**Finding the strain along [11-20] under uniaxial stress that gives NiPd (P-3m1) a target mean nearest-neighbour distance**

The mean nearest-neighbour distance of NiPd (P-3m1) depends on the strain along [11-20] under uniaxial stress. Which strain along [11-20] under uniaxial stress gives 2.560 Å, within 0.001 Å? EAM calculations in LAMMPS are used to find out. Runs are available only at -1.5, -1, -0.5 and 0 %.

The first run is at -0.5 %. It gives 2.563 Å. The value is too high, and stretching a crystal usually moves its atoms apart. So -1.5 % comes next. It gives 2.553 Å. By a straight line through the last two results, the target lies near -0.80 %. So the next run is at -1 %. It gives 2.560 Å. This meets the target of 2.560 Å. No further runs.